To find the strain along [001] under uniaxial stress at which the minimum direct gap of ZrHfO4 (P-4m2) is 4.267 eV, within 0.004 eV, I ran a series of calculations with PBEsol in FLEUR. The geometries come from an earlier relaxation with PBE, not from these calculations. Runs are possible only at -1.5, -1, -0.5 and 0 %, so that is the set of settings to choose from.

I started at -1 % and got 4.206 eV. It was too low, and without a second point I had no idea which way to go, so I ran -0.5 % as well, giving 4.255 eV.

That step went the right way but not far enough, so I went further on to 0 %, which gave 4.266 eV. Since this lies within the tolerance, the search was complete after three runs.